The question here is at which strain along [001] under uniaxial stress the density of NbSn2 (Fddd) reaches 8.24 g/cm³, within 0.01 g/cm³, and calculations with PBEsol in the unnamed code are used to answer it. It should be kept in mind that the available settings are restricted to -2.4, -1.2, 0, +1.2 and +2.4 %, and no calculation can be performed between or beyond them.

Starting at 0 %, one obtains 8.34 g/cm³. It is known that stretching a crystal usually lowers its density. With the current value too high, this fixes the side on which the search must continue, and the run with +1.2 % returned 8.29 g/cm³. Drawing a straight line through the last two points, one expects the target near +2.4 %. The run at +2.4 %, the nearest setting to this, yields 8.24 g/cm³. This lies within the tolerance, and the search ends here.